The electron affinity of films with (010) faces and a search for a set value

We search 12 films with (010) faces for an electron affinity of 0.9 eV, allowing 0.1 eV. One candidate at a time is calculated with r2SCAN in the unnamed plane-wave code. Table: band gap for each candidate, taken from earlier calculations.

| candidate | crystal structure | film | band gap (eV) |
|---|---|---|---|
| Sc2TeS2(010) | Immm | 10.1 Å | 1.582 |
| SrSnS3(010) | Pnma | 7.7 Å | 1.651 |
| LaSbO4(010) | Pbcn | 6.5 Å | 3.480 |
| ScIn2Cu3O6(010) | C2/m | 14.8 Å | 0.842 |
| MgSc2GeO6(010) | P2_1/c | 8.0 Å | 3.537 |
| ZrGeO4(010) | Cmmm | 16.9 Å | 1.573 |
| KCSN(010) | Pbcm | 13.1 Å | 4.637 |
| Na2HfZnO4(010) | C2/m | 7.8 Å | 2.083 |
| Cd2HgSeS2(010) | Cm | 4.1 Å | 2.045 |
| BaMgF4(010) | Cmc2_1 | 14.6 Å | 7.609 |
| ScAlN2(010) | Pna2_1 | 6.8 Å | 2.958 |
| Na2LiRh3O6(010) | C2/m | 14.1 Å | 0.182 |

Earlier results hold a useful trend for films with (010) faces. Their electron affinities mostly fall as their band gaps rise, so a larger band gap points to a smaller electron affinity, and this guides the choice.

The calculation for ScIn2Cu3O6(010), the first candidate, gives 3.4 eV.

The result is too high. With a larger band gap of 4.637 eV, KCSN(010) is next and gives 1.6 eV.

Too high, so we move to a larger band gap. For BaMgF4(010), with 7.609 eV, the result is 0.9 eV.

The match is within the tolerance, so the search over crystals is complete.